Calculations with PET-OMAD-S in UPET are used to determine the strain along [1-100] under uniaxial stress at which MoSi2 (P6_222) has a density of 6.29 g/cm³, within 0.01 g/cm³. Runs can be carried out at 0, +0.8, +1.6 and +2.4 %, and at no other settings.

A first calculation is made at 0 % and gives 6.37 g/cm³. It is known that stretching a crystal usually lowers its density. With the current value too high, the search therefore continues at +1.6 %, where the result is 6.31 g/cm³. The last two runs, joined by a straight line, point to roughly +2.13 %. Since +2.4 % is the nearest setting available, it is calculated next and gives 6.28 g/cm³. That value is acceptable, and the search is complete.